**Finding the thickness of a film with (100) faces that gives Nb2CN (Imm2) a target mean nearest-neighbour distance**

The task is to find the thickness of a film with (100) faces that gives Nb2CN (Imm2) a mean nearest-neighbour distance of 2.08 Å, to within 0.01 Å. The runs use PET-OMAD-S in UPET 0.3.1. Calculations are available only at the following settings: 4.5, 6, 7.5 and 9 Å.

We start at 7.5 Å and obtain 2.12 Å.

Since the result is too high and one run cannot tell the direction, a second run follows at 6 Å. It gives 2.10 Å.

The direction was right, the step too small. A run at 4.5 Å, further on, gives 2.08 Å.

The result is close enough to the target of 2.08 Å, and the search stops here.